### A screen of crystals that contain germanium by band gap

Calculations with PBE, run in VASP 6.6.1, are made one candidate at a time to find which of 9 crystals that contain germanium reaches a band gap of 0.57 eV, within 0.02 eV. All geometries had been relaxed with r2SCAN prior to the calculations reported here.

The candidates and their known values of the mean atomic mass are given below.

| candidate | mean atomic mass (u) |
|---|---|
| Si8Ge2SnC (C2) | 41.72 |
| Ge5Sn3 (Pm) | 89.91 |
| SiGeSn2O8 (P2/m) | 38.84 |
| In2CdGeO6 (P-6m2) | 51.07 |
| Si4GeC (C222_1) | 32.83 |
| ZnCu2GeTe4 (I-42m) | 96.94 |
| Si5Ge3 (Cm) | 44.79 |
| Sc2GeTe2Se2 (I-4m2) | 82.24 |
| Si15Ge (Amm2) | 30.87 |

Earlier results for crystals that contain germanium show that those with a higher mean atomic mass mostly have a smaller band gap. This guides the choice of candidates. For ZnCu2GeTe4, the first candidate, the calculated band gap is 0.00 eV. The result lies below the target. The next candidate therefore has a lower mean atomic mass: Sc2GeTe2Se2, at 82.24 u, which gives 0.41 eV. To bring the value up, the search moves to a lower mean atomic mass. With 51.07 u, In2CdGeO6 is chosen, and it gives 0.00 eV. The rule of thumb did not hold for In2CdGeO6, whose result lies further from the target. The mean atomic mass alone does not decide the outcome, and the search continues. Since the value is too low, we turn to Si15Ge, with a lower mean atomic mass of 30.87 u. The result is 0.56 eV. With this result, the search has found its crystal after four runs.